Which of 11 crystals of space group Pc has a longitudinal speed of sound of 5.651 km/s, within 0.100 km/s? The longitudinal speed of sound is calculated for one candidate at a time. The calculations use PET-MAD-S 1.6 in UPET. For each candidate, the mean nearest-neighbour distance has already been calculated. The values are collected below.

```
candidate	mean nearest-neighbour distance (Å)
CdPdP4	2.29
Mg2SiGeN4	1.84
TaNbAsP	2.56
HfWO4	2.03
HfWS4	2.44
TaNbN2	2.21
ZrWSe4	2.58
HgPdP4	2.29
ZnPdP4	2.25
ZrWS4	2.44
ZrWO4	2.03
```

Earlier results cover crystals of space group Pc. In them, the longitudinal speed of sound is mostly lower where the mean nearest-neighbour distance is larger. This helps decide which candidate to try.

The search begins with HgPdP4. The longitudinal speed of sound is 4.193 km/s. That is too low. So the next crystal should have a smaller mean nearest-neighbour distance. The choice is HfWO4, with a mean nearest-neighbour distance of 2.03 Å. It gives 5.673 km/s. The value lies within the tolerance. The crystal we wanted has been found.